### Screening crystals that contain bromine for a given formation energy

This section describes a search among 11 crystals that contain bromine for a formation energy of -1.084 eV/atom, within a tolerance of 0.030 eV/atom. Each candidate was calculated in turn with PET-OMat-S as implemented in UPET 0.3.1.

Earlier calculations give the mean nearest-neighbour distance of every candidate. These values are collected in the table below.

<table>
<tr><th>candidate</th><th>structure</th><th>mean nearest-neighbour distance (Å)</th></tr>
<tr><td>ZrBrCl</td><td>P4/nmm</td><td>2.8480</td></tr>
<tr><td>CsGeBr3</td><td>R3m</td><td>2.8618</td></tr>
<tr><td>Y2CdP2Br2</td><td>R3m</td><td>2.6870</td></tr>
<tr><td>MgHgAsBr</td><td>R3m</td><td>2.5925</td></tr>
<tr><td>Ca4IBr7</td><td>Cm</td><td>2.9312</td></tr>
<tr><td>Li6Br3N</td><td>I4/m</td><td>2.1494</td></tr>
<tr><td>Na3LiBr4</td><td>P-43m</td><td>2.6909</td></tr>
<tr><td>CsMgBr3</td><td>P6_3/mmc</td><td>2.9420</td></tr>
<tr><td>K3I2Br</td><td>P-3m1</td><td>3.4893</td></tr>
<tr><td>Sr2CaAsBr3</td><td>P4/mmm</td><td>3.0701</td></tr>
<tr><td>Cs2MgTiBr6</td><td>P-3m1</td><td>2.9448</td></tr>
</table>

In earlier results for crystals that contain bromine, the mean nearest-neighbour distance and the formation energy mostly move in opposite directions, so that a larger mean nearest-neighbour distance goes with a lower formation energy. We use this to pick candidates. The first candidate is MgHgAsBr, whose formation energy comes out as -0.477 eV/atom. The value lies above the target. A crystal with a larger mean nearest-neighbour distance is therefore next: Cs2MgTiBr6, whose mean nearest-neighbour distance is 2.9448 Å. It gives -1.651 eV/atom. Fitting a straight line to the last two results gives a mean nearest-neighbour distance of about 2.7747 Å for the target. The next candidate is ZrBrCl (2.8480 Å), the nearest one remaining, which gives -1.086 eV/atom. This crystal is the one we were looking for, and the search ends here.